I am searching 8 crystals of space group Cm for an effective hole mass of 0.131 mₑ, within 0.007 mₑ, calculating one candidate at a time with PBE+D3(BJ) in SIESTA 5.4.2. The structures are not relaxed at this level. I took them from a PBEsol relaxation done beforehand. Here is the band gap of each candidate, as known from earlier work:

| candidate | band gap (eV) |
|---|---|
| B3SbAsP | 0.721 |
| MgZn2CdO4 | 0.879 |
| Al2GaIn2P5 | 1.232 |
| GaIn4AsP4 | 0.633 |
| Al2In3P5 | 1.248 |
| Ga3SbAsP | 0.540 |
| Al2Ga3P5 | 1.472 |
| B5P4N | 0.837 |

Earlier results for crystals of space group Cm show that those with a larger band gap mostly have a larger effective hole mass. I use this to choose the next candidate. I started with Ga3SbAsP and got 0.099 mₑ. Below target. Next candidate: GaIn4AsP4, band gap 0.633 eV, which is larger. It gives 0.133 mₑ. That matches 0.131 mₑ within tolerance, so I have my crystal.